A target net spin moment per atom among crystals of space group R-3m that contain tin

Which of 9 crystals of space group R-3m that contain tin comes to a net spin moment per atom of 1.05 μB, within 0.05 μB, is found by calculating the candidates one after another with PBE in VASP. Here is the mean nearest-neighbour distance for each candidate, as found in earlier calculations.

```
candidate,mean nearest-neighbour distance (Å)
Mn2GaAg4Sn,2.76
Mn2CdFe4Sn,2.61
Co3Sn2S2,2.31
MoSn3S8,2.51
Mn3SnN,2.15
VSn3S8,2.49
Co3Pd3Sn2,2.60
Fe3SnPb,2.62
Ni3Sn,2.51
```

Earlier results for crystals of space group R-3m that contain tin show that those with a larger mean nearest-neighbour distance mostly have a larger net spin moment per atom as well. This trend guides the choice among the candidates. The first candidate is MoSn3S8, whose net spin moment per atom comes out at 0.16 μB. The last result lies below the target, which calls for a larger mean nearest-neighbour distance. The candidate Mn2GaAg4Sn, at 2.76 Å, yields 1.03 μB. The value now falls within the accepted range around the target, so this is the crystal the search was after.